The question in this section is which of 10 crystals of space group P-4m2 has a maximum zone-centre phonon frequency without LO shift of 777.5 cm⁻¹, to within 20.0 cm⁻¹. The maximum zone-centre phonon frequency without LO shift was calculated one candidate at a time with LDA in GPAW 26.7.0. Values of the bulk modulus from earlier calculations are available for all the candidates and are listed in the table.

| candidate | bulk modulus (GPa) |
|---|---|
| GaAlAs2 | 76 |
| MgHgSe2 | 53 |
| Si5Sn3 | 71 |
| TiSiC2 | 199 |
| GeSiC2 | 217 |
| GaAlP2 | 91 |
| ZnHgSe2 | 64 |
| ZnCdTe2 | 51 |
| Ga3InSb4 | 53 |
| GaBP2 | 124 |

In earlier results for crystals of space group P-4m2, the bulk modulus and the maximum zone-centre phonon frequency without LO shift mostly rise together, with a higher bulk modulus going with a higher maximum zone-centre phonon frequency without LO shift, and this guided the choice.

First, ZnCdTe2 was calculated, and the result is 179.4 cm⁻¹. Since the result is too low, I moved to TiSiC2, whose bulk modulus is higher at 199 GPa, and this gives 774.7 cm⁻¹. This is close enough to 777.5 cm⁻¹ to meet the tolerance, so this crystal is the one that was wanted.